The search here runs through 9 crystals of space group Immm, looking for a density of states near the Fermi level of 0.540 states/eV per atom within 0.020 states/eV per atom. Each candidate is calculated in turn with r2SCAN, using VASP 6.6.1. Before these calculations, the crystal structures had been relaxed with PBE. The table below lists the mean atomic mass of each candidate, known beforehand.

```
candidate,mean atomic mass (u)
Ti5CN4,30.7
Cu4Pt,89.9
VNi2,56.1
Hf2TiSe6,97.6
Co2NiSi6,38.3
Al2Cu,39.2
Zr2NbN3,52.9
Co3Ir2,112.2
ZrHf4N5,87.5
```

Guided by earlier results for crystals of space group Immm, the search relies on the finding that those with a higher mean atomic mass mostly show a higher density of states near the Fermi level.

The first candidate is Zr2NbN3, and its density of states near the Fermi level comes out as 0.344 states/eV per atom. To bring the value up, a crystal with a higher mean atomic mass is chosen: ZrHf4N5, at 87.5 u. It gives 0.288 states/eV per atom. With ZrHf4N5, the value drifts away from the target despite the rule of thumb. So mean atomic mass is only part of the picture, and the search carries on. To bring the value up, a crystal with a higher mean atomic mass is chosen: Co3Ir2, at 112.2 u. It gives 1.088 states/eV per atom. By a linear estimate from the last two results, the target lies near a mean atomic mass of 95.3 u. The closest remaining candidate is Hf2TiSe6, at 97.6 u, which yields 0.540 states/eV per atom. This is the crystal the search was looking for, found after four runs.